This page follows a search among 13 crystals that contain indium for a volume per atom of 18.605 Å³, within 0.500 Å³. Each candidate gets its own TM calculation in VASP. We start from the mean atomic mass, already known for all candidates:

```
candidate              mean atomic mass (u)
In2O3 (R3m)                           55.53
ScIn5N6 (P3m1)                        58.59
In2Au2SnSb (P-4m2)                   144.01
InSiCN (P3m1)                         42.23
In3BiP2 (I-4m2)                      102.56
LiInO2 (R-3m)                         38.44
InNiSb (half-Heusler)                 98.42
TiIn (Pmma)                           81.34
LiInSe2 (R-3m)                        69.93
InAuS2 (I-42d)                        93.98
InN (rock salt)                       64.41
MgZrInIr (F-43m)                     105.64
In3NiAg (P3m1)                       102.20
```

The choice of candidates follows earlier results for crystals that contain indium, in which those with a higher mean atomic mass mostly show a larger volume per atom.

For In2O3, the first candidate, we get 13.593 Å³. Since the value is too low, we try TiIn, which has a higher mean atomic mass (81.34 u). It gives 18.788 Å³. That makes this crystal the one we want, and we stop here.